Calculations with MACE-MPA-0 in MACE are made one candidate at a time, to find which of 15 crystals that contain magnesium has a maximum zone-centre phonon frequency without LO shift of 362 cm⁻¹, within 20 cm⁻¹.

The table below lists the volume per atom of each candidate, taken from earlier calculations.

| candidate | structure | volume per atom (Å³) |
|---|---|---|
| Mg4CdO5 | I4/m | 10.525 |
| MgZrBi2 | R-3m | 27.509 |
| Mg2ZnHgS4 | Cm | 21.613 |
| MgTi2PbO6 | I4mm | 13.959 |
| LiMg2In2Ir3 | P-4m2 | 16.421 |
| CaLi2MgAsPO8 | P3 | 11.309 |
| MgTl2N2 | R-3m | 16.086 |
| MgZn2CuO4 | Pm | 12.247 |
| Mg3Te2Se | P3m1 | 31.791 |
| Mg3HgO4 | Cmmm | 11.002 |
| MgGa2P2 | R-3m | 19.789 |
| MgZnGeO4 | Imma | 10.981 |
| MgSc2In2CdO8 | Pm | 13.775 |
| MgZn2Cu2O5 | R3m | 12.152 |
| Mg5CuO6 | Cmmm | 9.643 |

A useful pattern holds for crystals that contain magnesium in earlier results: a larger volume per atom mostly comes with a lower maximum zone-centre phonon frequency without LO shift.

1. Starting with MgGa2P2, the calculation gives 286 cm⁻¹.
2. Since the value is below the target, LiMg2In2Ir3 follows, its volume per atom of 16.421 Å³ being smaller. It returns 353 cm⁻¹.

This is the crystal the search was looking for, found after two runs.